Finding the strain along [001] under uniaxial stress that gives CsPbBr3 (cubic perovskite) a wanted density

The task: find the strain along [001] under uniaxial stress at which CsPbBr3 (cubic perovskite) has a density of 4.750 g/cm³, to within 0.010 g/cm³. Each run is an r2SCAN calculation in VASP. Keep in mind that runs can be done at -4.5, -3, -1.5 and 0 % and nowhere in between.

Start with 0 %: the result is 4.609 g/cm³. The value is too low. Since stretching a crystal usually lowers its density, the next setting to try is -3 %, which gives 4.716 g/cm³. A linear estimate from the last two runs points to about -4.0 %, so we run at -4.5 %, the closest setting, and get 4.770 g/cm³. No setting hits the target. The neighbours -4.5 % and -3 % give results on either side of 4.750 g/cm³, but neither is within the tolerance. The closer one is -4.5 %, with 4.770 g/cm³. A straight line between the two reaches 4.750 g/cm³ at about -3.9 %.